The aim is to find the share of Zr replaced by Hf at which CaZrS3 (Pnma) has a lattice parameter b of 3.7400 Å, to within 0.0008 Å. The runs use MACE-MPA-0 in MACE 0.3.16. The available settings are 0, 25, 50, 75 and 100 %, and no others.

The first run, at 0 %, gives 3.7436 Å. We started at the end of the range, and the result came out too high. That leaves settings on one side only. Next is 50 %, which gives 3.7380 Å. A linear estimate from the last two points puts the target near 32 %. We run the closest available setting, 25 %, and get 3.7399 Å. Good enough. The search is finished.

Here are the runs from this text, listed in order.

| share replaced (%) | b (Å) |
|---|---|
| 0 | 3.7436 |
| 50 | 3.7380 |
| 25 | 3.7399 |